### Finding the pressure that gives InBSbP (R3m) a chosen density

Calculations with PBE+D3(BJ), run in CP2K, can tell us at which pressure the density of InBSbP (R3m) comes to 5.48 g/cm³, within a tolerance of 0.02 g/cm³. Only the following settings can be computed: 0, 1.5, 3 and 6 GPa.

At 6 GPa, the starting point, the result is 5.67 g/cm³. The value so far is too high. Since pressure raises the density, the next setting to try is 1.5 GPa, on the side this points to. It gives 5.39 g/cm³. Drawing a straight line through the two most recent results points to about 2.9 GPa. We take the closest setting, 3 GPa, and get 5.49 g/cm³. That result lies within the tolerance, and the search ends here, after three runs.

Here are the same runs again, set out in a table in the sequence in which they were done.

| pressure (GPa) | density (g/cm³) |
|---|---|
| 6 | 5.67 |
| 1.5 | 5.39 |
| 3 | 5.49 |